## Share of Sb replaced by As as a route to a target volume per atom in AlSb (zinc blende)

Calculations with r2SCAN in VASP are used to find the share of Sb replaced by As at which AlSb (zinc blende) has a volume per atom of 25.103 Å³. A deviation of up to 0.300 Å³ is accepted. The search is limited to the settings 0, 25, 50, 75 and 100 %, since runs are possible there and nowhere else.

A first run at 0 % gives 29.550 Å³. An end setting was tried first, and the value it gave lies above the target. The remaining candidates are therefore all on one side. 50 % is next and yields 26.071 Å³. A straight line through the last two points crosses the target at about 64 %. Of the available settings, 75 % is nearest. It gives 24.440 Å³. Among the available settings, none hits the target. The results for 50 % and 75 % bracket 25.103 Å³, and these two settings are neighbours. The better of them is 75 %, with 24.440 Å³. By linear interpolation, the target would be reached at roughly 65 %.